## Maximum zone-centre phonon frequency without LO shift across crystals that contain yttrium: search for a target value

Using UPET 0.3.1 with PET-OMAD-S, candidates from 11 crystals that contain yttrium are calculated one by one until one has a maximum zone-centre phonon frequency without LO shift of 417.03 cm⁻¹ within 40.00 cm⁻¹. For guidance, the known mean atomic mass of each candidate appears in the following table.

\begin{tabular}{lr}
\hline
candidate & mean atomic mass (u) \\
\hline
Ba2YBiO6 (Fm-3m) & 67 \\
YGeSbS4 (I-4m2) & 59 \\
LuYAl6 (P4/mmm) & 53 \\
YAgSb2 (P4/nmm) & 110 \\
Y3Si2Cl (P-3m1) & 60 \\
YIn2N3 (P-3m1) & 60 \\
YIr (CsCl type) & 141 \\
YC2 (I4/mmm) & 38 \\
YAlB2N4 (R3m) & 24 \\
YPtBi (half-Heusler) & 164 \\
Y3PbC (Pm-3m) & 97 \\
\hline
\end{tabular}

Guiding the choice is a trend from earlier results for crystals that contain yttrium: those with a higher mean atomic mass mostly have a lower maximum zone-centre phonon frequency without LO shift.

A first calculation, for YIr, returns 151.51 cm⁻¹. Too low. Turning to a lower mean atomic mass, the next candidate is YAgSb2 (110 u), which gives 165.53 cm⁻¹. That is too low, so a crystal with a lower mean atomic mass is next: Y3PbC, whose mean atomic mass is 97 u. It gives 389.31 cm⁻¹. The search ends here, after three runs: this crystal meets the target, 417.03 cm⁻¹.